We searched for the biaxial strain in the (010) plane that brings the volume per atom of NiAuSn6Bi2 (C2) to 25.510 Å³ within 0.030 Å³, using PET-OMat-S in UPET. No setting other than -2.25, -1.5, -0.75 and 0 % can be run.

At 0 %, the starting value is 26.030 Å³. -1.5 % is run next, because the value is too high and stretching a crystal usually gives it more volume. It gives 25.651 Å³.

From a straight line through the last two runs, the estimate is -2.06 %. The run at -2.25 %, nearest to it, gives 25.504 Å³. The target, 25.510 Å³, is met within tolerance, and the search ends.